We ask at which pressure the minimum direct gap of KAuSeO6 (P312) reaches 1.48 eV, within 0.02 eV, and answer this with PBE calculations in PySCF 2.15.1. It should be kept in mind that the calculations were restricted to 0, 4, 8 and 12 GPa.

At 0 GPa, the initial run returns 1.45 eV. Starting from an end setting, the search obtained a value below the target, so only settings on the opposite side remain under consideration. Of these, 8 GPa is taken next and gives 1.57 eV. The target lies between the results at 0 GPa and 8 GPa, so the next run is at 4 GPa, between the two. It gives 1.53 eV. The search ends without a suitable setting. The target, 1.48 eV, falls between the results for 0 GPa and 4 GPa, two adjacent settings, and neither lies within the tolerance. The nearer result is that of 0 GPa, at 1.45 eV. Interpolating linearly between them suggests the target would be reached near 1.5 GPa.